# Picking a crystal with a set mean nearest-neighbour distance from crystals of space group I4/mmm

Here the task is to pick, out of 12 crystals of space group I4/mmm, one whose mean nearest-neighbour distance is 2.494 Å, within 0.040 Å. Each candidate is run separately with RPBE in SIESTA. Each candidate's mean atomic mass is already available and listed here.

```
candidate     mean atomic mass (u)
CaN2                         22.70
Al3W                         66.20
Hf2Cu                       140.18
Nb2Se5                       82.95
Hf2Ag                       154.95
Pt3W                        192.27
TiAl2W                       71.42
Sr2Ti2Sb2OF2                 63.17
Al2Ni                        37.55
Ta2O5                        63.13
Sr3Mo2O7                     47.23
BaAl4                        49.05
```

To pick the next candidate, it helps that earlier results for crystals of space group I4/mmm show the mean nearest-neighbour distance mostly rising with the mean atomic mass: a higher mean atomic mass tends to mean a larger mean nearest-neighbour distance.

First up is Pt3W, which gives 2.781 Å. That is too high, so a crystal with a lower mean atomic mass comes next: Hf2Ag, whose mean atomic mass is 154.95 u. It gives 3.055 Å. Against expectation, Hf2Ag lands further from the target, which shows that mean atomic mass isn't the only factor. With the last result too high, Nb2Se5 follows (mean atomic mass 82.95 u, which is lower), and it gives 2.492 Å. With that, the search is over, since this crystal meets the target within tolerance.